Finding a crystal with a wanted shear modulus among crystals that contain gadolinium

This search goes through 15 crystals that contain gadolinium looking for a shear modulus of 32.98 GPa within 2.00 GPa. The shear modulus of each candidate comes from a separate SevenNet-l3i5 calculation in SevenNet. For reference, the candidates and their formation energies from earlier calculations are:

```
candidate           formation energy (eV/atom)
GdFeCoGe2 (I-4m2)                      -0.5807
Gd4Lu3ScO12 (P-1)                      -3.5293
Gd2TeSe (R-3m)                         -1.6398
Gd2SeS (R-3m)                          -1.9759
LaGd2YO6 (P3m1)                        -3.4376
GdAgPb (P6_3/mmc)                      -0.4086
Gd4LuSc3O12 (P-1)                      -3.5149
Gd2LuScO6 (P2_1/c)                     -3.5212
GdY5 (Amm2)                             0.0019
GdGaO3 (R3c)                           -2.6247
GdY2Fe9 (R3m)                          -0.1199
KGdRu2O6 (P4/mmm)                      -1.6063
GdPdRuSi2 (I-4m2)                      -0.8848
GdNiRuSi2 (I-4m2)                      -0.8662
GdNbS4 (C2/c)                          -1.3126
```

The search draws on a trend seen in earlier results for crystals that contain gadolinium: a higher formation energy mostly comes with a lower shear modulus.

The first candidate is Gd2TeSe, and its shear modulus comes out at 21.94 GPa. We need to go up, so we try GdGaO3, whose formation energy of -2.6247 eV/atom is lower. The calculation gives 62.51 GPa. A straight line through the last two results puts the target at a formation energy of about -1.9078 eV/atom. Of the candidates left, Gd2SeS comes nearest with -1.9759 eV/atom, and it gives 31.02 GPa. Gd2SeS comes out at 31.02 GPa, close enough to 32.98 GPa. That completes the search in three runs.